PBE calculations in GPAW are used to find, among 13 crystals that contain zinc, one with a band gap of 1.482 eV. A result within 0.080 eV counts as a match. Candidates are calculated one by one. Earlier calculations give the formation energy of each candidate. They are listed below.

```
candidate     structure  formation energy (eV/atom)
ZnHgSe2            P3m1                       -0.45
Zn4CuRe3          Im-3m                        0.46
Cs5KZnSe4            Cc                       -1.05
Zn4Se3S           P-43m                       -0.73
Y2ZnCu          Heusler                       -0.30
BaNaZn2Ge2        P-6m2                       -0.25
Mg6Zn3CdO10          Pm                       -2.07
ZnCd2            I4/mcm                        0.04
MgZnAl4Se8        F-43m                       -0.88
ZnFe6Sn            P2/m                        0.19
MgZnO2             C2/c                       -1.99
ZnGaS2Cl           P2/m                       -0.54
MgZn2HgSe2S2         P1                       -0.75
```

Earlier data on crystals that contain zinc link the formation energy to the band gap. A higher formation energy there mostly means a smaller band gap. This directs the search.

The search starts with ZnCd2. The result is 0.000 eV. The result is below the target. The next candidate should have a lower formation energy. Cs5KZnSe4, at -1.05 eV/atom, gives 1.498 eV. This crystal is the match. The search took two runs.